The goal here is to find the strain along [0001] under uniaxial stress at which SiSnC2 (P6_3mc) has a band gap of 1.439 eV, within 0.005 eV. We answer this with SCAN, using GPAW. The structures used here come from an earlier relaxation with PBE, not with the method of the present calculations. Calculations are available at -1.5, -1, -0.5 and 0 % and at no other settings.

The first run, at −0.5 %, gives 1.379 eV.

We are below the target, but one run cannot tell us the direction. A second run at −1 % gives 1.410 eV.

The last two runs define a straight line, which crosses the target at about −1.47 %. At −1.5 %, the nearest available setting, the result is 1.439 eV.

That is close enough to 1.439 eV, and no further runs are needed.

Here is an overview of all the runs, given in the same order as they were made.

```json
[
  {"strain (%)": -0.5, "band gap (eV)": 1.379},
  {"strain (%)": -1, "band gap (eV)": 1.410},
  {"strain (%)": -1.5, "band gap (eV)": 1.439}
]
```